Among 12 crystals of space group Pm, a crystal with a band gap of 1.384 eV, within 0.100 eV, is sought. Candidates are calculated one after the other with PBE0@PBE in GPAW 26.7.0. The structures used here had been relaxed beforehand with rev-vdW-DF2. The table below lists the known mean atomic mass of each candidate.

| candidate | mean atomic mass (u) |
|---|---|
| WMoO6 | 47 |
| WSiP2O8 | 33 |
| WSiBi2O8 | 63 |
| Ge2Sn2TeSeS2 | 82 |
| Ge5Sn3TeSe7 | 87 |
| GePbSeS | 98 |
| Sn4TeSeS2 | 93 |
| WSiSb2O8 | 49 |
| WSiAs2O8 | 41 |
| Ge3SnTe2Se2 | 94 |
| Sn3Pb5TeSe7 | 130 |
| WMoTe3Se | 124 |

The selection is guided by a trend seen in earlier results for crystals of space group Pm: where the mean atomic mass is higher, the band gap is mostly smaller.

1. A first calculation was made for Ge3SnTe2Se2, giving 1.170 eV.
2. To bring the result up, a candidate with a lower mean atomic mass is needed. The next calculation is for Ge5Sn3TeSe7, with a mean atomic mass of 87 u, and gives 1.641 eV.
3. From a straight line through the last two points, the target is expected at a mean atomic mass of about 91 u. The run was made for Sn4TeSeS2, whose mean atomic mass of 93 u is closest, giving 1.423 eV.

This is the crystal that was looked for, and no further candidates are examined. In total, three runs were required.